Problem: from 8 crystals that contain zinc, find a crystal with a density of states near the Fermi level of 0.240 states/eV per atom (tolerance 0.007 states/eV per atom). The density of states near the Fermi level is computed with PBE+D3 in GPAW for one candidate at a time. The structures used here come from an earlier relaxation with PBEsol. The mean atomic mass of each candidate is already known and listed below.

```
candidate   structure  mean atomic mass (u)
ZnBeHg2          P2_1                 118.9
Zn3SbP           Pmm2                  69.8
Zn3BiP           Pmm2                  87.2
Mg2ZnHgSe4       P4mm                  78.8
Zn3AsP           Pmm2                  60.4
Mg2ZnHgS4        P4mm                  55.4
ZnCu        CsCl type                  64.5
SrZn2Ag        P4/mmm                  81.6
```

Earlier results for crystals that contain zinc show that those with a higher mean atomic mass mostly have a higher density of states near the Fermi level. This guides the choice of candidates.

The calculation for ZnBeHg2, the first candidate, gives a density of states near the Fermi level of 0.273 states/eV per atom. The result is above the target. The next candidate should have a lower mean atomic mass, and Zn3BiP (mean atomic mass 87.2 u) gives 0.240 states/eV per atom. Since this value is within the tolerance of the target, the crystal is the one sought, found after two runs.